Calculations with SevenNet-0 in SevenNet are made for one candidate at a time, to find which of 14 crystals that contain zinc has a transverse speed of sound of 2.2 km/s within 0.1 km/s. For every candidate, the mean atomic mass is already available, as listed below.

| candidate | mean atomic mass (u) |
|---|---|
| MnZnNiRh (Pmmm) | 70 |
| ZnCd4HgS6 (Cm) | 76 |
| Zn4SO3 (P-43m) | 43 |
| Sc2ZnO4 (spinel) | 31 |
| Zn3Ga2GeO8 (Cm) | 38 |
| Mg6ZnSn (P4/mmm) | 41 |
| Zn3Al (P6_3/mmc) | 56 |
| MgZn2Cd2O5 (Cm) | 46 |
| ZnHgSe2 (P3m1) | 106 |
| ZnIn4HgO8 (F-43m) | 61 |
| MgZnCd3O5 (Cm) | 51 |
| Mg2ZnCd3O6 (Cm) | 46 |
| MgZnTe2 (P4/mmm) | 86 |
| MgZnCd2O4 (P3m1) | 47 |

It is known from earlier results for crystals that contain zinc that the transverse speed of sound is mostly lower when the mean atomic mass is higher. The search is directed accordingly.

The first candidate is Mg2ZnCd3O6, for which a transverse speed of sound of 2.4 km/s is obtained. Too high a value is obtained, so the search moves to a higher mean atomic mass. For MgZnCd3O5, with 51 u, the result is 2.2 km/s. The target is met by this crystal, so no further candidates are examined.